Which of the crystals of space group I4/mmm that contain oxygen has the wanted volume per atom

Among 15 crystals of space group I4/mmm that contain oxygen, we looked for one with a volume per atom of 19.691 Å³, allowing 0.300 Å³, and evaluated the candidates one by one with BEEF-vdW in VASP 6.6.1. The table gives the known mean atomic mass of every candidate.

```json
[
  {"candidate": "Ca2NbO4", "mean atomic mass (u)": 34},
  {"candidate": "InO", "mean atomic mass (u)": 65},
  {"candidate": "As2SeO2", "mean atomic mass (u)": 52},
  {"candidate": "GaO", "mean atomic mass (u)": 43},
  {"candidate": "NbPb2O4", "mean atomic mass (u)": 82},
  {"candidate": "AlO", "mean atomic mass (u)": 21},
  {"candidate": "Sb2SeO2", "mean atomic mass (u)": 71},
  {"candidate": "Al2O3", "mean atomic mass (u)": 20},
  {"candidate": "Ca2SiO4", "mean atomic mass (u)": 25},
  {"candidate": "P2SeO2", "mean atomic mass (u)": 35},
  {"candidate": "Sr2PbO4", "mean atomic mass (u)": 64},
  {"candidate": "Sr2SiO4", "mean atomic mass (u)": 38},
  {"candidate": "Sr2SnO4", "mean atomic mass (u)": 51},
  {"candidate": "Bi2SeO2", "mean atomic mass (u)": 106},
  {"candidate": "Ba2NbO4", "mean atomic mass (u)": 62}
]
```

The choice is guided by earlier results for crystals of space group I4/mmm that contain oxygen, in which a higher mean atomic mass mostly came with a larger volume per atom.

A first calculation for P2SeO2 yields a volume per atom of 13.146 Å³. The result is under the target, so the next choice was Bi2SeO2, with its higher mean atomic mass of 106 u. It gives 19.526 Å³. That is close enough to the target, 19.691 Å³, and the search ends with this crystal after two runs.